# Selection from films that contain gallium by ionisation energy

The task is to find, among 9 films that contain gallium, a crystal with an ionisation energy of 5.608 eV, within 0.030 eV. Candidates are calculated one at a time with optB88-vdW in CP2K. The calculations used structures previously relaxed with r2SCAN.

Values of band gap for all candidates are available from previous calculations:

\begin{tabular}{lrrr}
\hline
candidate & crystal structure & film & band gap (eV) \\
\hline
GaCuO2(11-20) & R-3m & 5.9 Å & 0.615 \\
AlGa2SbAs2(100) & I-4m2 & 4.1 Å & 1.059 \\
AlGa3As2P2(010) & Cm & 3.9 Å & 1.853 \\
GaIn5N6(10-10) & P31m & 10.4 Å & 0.380 \\
GaInAs2(11-20) & R3m & 6.2 Å & 0.406 \\
Al4GaAs5(010) & Cm & 4.0 Å & 1.985 \\
Al2GaAsP2(11-20) & P3m1 & 7.8 Å & 1.385 \\
GaIn4Sb5(100) & I-4m2 & 7.0 Å & 0.185 \\
Ga5AsP3N(100) & Imm2 & 3.8 Å & 0.571 \\
\hline
\end{tabular}

The choice of candidates follows a trend seen in earlier results for films that contain gallium, where a larger band gap mostly goes with a higher ionisation energy. Candidate 1 is GaIn4Sb5(100), and the result is 4.733 eV. The value lies below the target, so AlGa3As2P2(010), whose band gap is larger at 1.853 eV, is calculated next. It gives 5.712 eV. The value lies above the target, so Al2GaAsP2(11-20), whose band gap is smaller at 1.385 eV, is calculated next. It gives 5.694 eV. The result is too high. The next candidate, AlGa2SbAs2(100), has a smaller band gap (1.059 eV) and gives 5.017 eV. The search ends without a match. From the results so far and the rule that guided the search, the wanted crystal should have a band gap between 1.059 eV and 1.385 eV, but none of the untried candidates lies in that interval. The closest result was that of Al2GaAsP2(11-20), at 5.694 eV.